### Search for the strain along [100] under uniaxial stress that gives MoSi2C3 (Imm2) a target density of states near the Fermi level

The strain along [100] under uniaxial stress is to be found at which MoSi2C3 (Imm2) has a density of states near the Fermi level of 0.416 states/eV per atom, within 0.004 states/eV per atom. Calculations are done with LDA in VASP. The geometries used here come from an earlier relaxation with PBE. The available settings are limited to -2.25, -1.5, -0.75 and 0 %.

A first run at 0 % gives 0.473 states/eV per atom. An extreme setting was used first and produced a result above the target. Only one side of the range is left to search. -0.75 % gave 0.446 states/eV per atom.

A linear estimate from the last two runs puts the target near -1.58 %. The closest setting available is -1.5 %, which gives 0.417 states/eV per atom. With this, the target of 0.416 states/eV per atom is matched within the tolerance. The search ends here.